# Screening crystals that contain silver for a target maximum zone-centre phonon frequency without LO shift

Among 11 crystals that contain silver, the search looks for one whose maximum zone-centre phonon frequency without LO shift comes to 353.81 cm⁻¹, give or take 10.00 cm⁻¹, calculating candidates one by one with PET-OMat-S in UPET 0.3.1. For every candidate, the mean atomic mass is known in advance and given in the following table.

| candidate | mean atomic mass (u) |
|---|---|
| Ag2GePbO4 (P-6m2) | 69.95 |
| Co2CuAg3 (P2/m) | 84.17 |
| Na6LiAgS4 (C2/m) | 31.75 |
| Co10NiAg (P3m1) | 62.99 |
| Mn2GaAg4Sn (R-3m) | 91.22 |
| Al3NiAg (P3m1) | 49.50 |
| CoNi2Ag3 (Cm) | 83.32 |
| AlNi2Ag (Heusler) | 63.06 |
| SrGaAg2 (R-3m) | 93.27 |
| Li5AlAgSn (R3m) | 36.03 |
| In3Ni2Ag (Cmmm) | 94.95 |

In earlier calculations on crystals that contain silver, a higher mean atomic mass has mostly been accompanied by a lower maximum zone-centre phonon frequency without LO shift, which gives the search a sensible direction. First in line is Co10NiAg, with a calculated maximum zone-centre phonon frequency without LO shift of 289.96 cm⁻¹. The value lies below the target. A lower mean atomic mass is needed, and Al3NiAg, with 49.50 u, gives 353.10 cm⁻¹. That is within the tolerance, so this crystal is the one the search was looking for, found after two runs.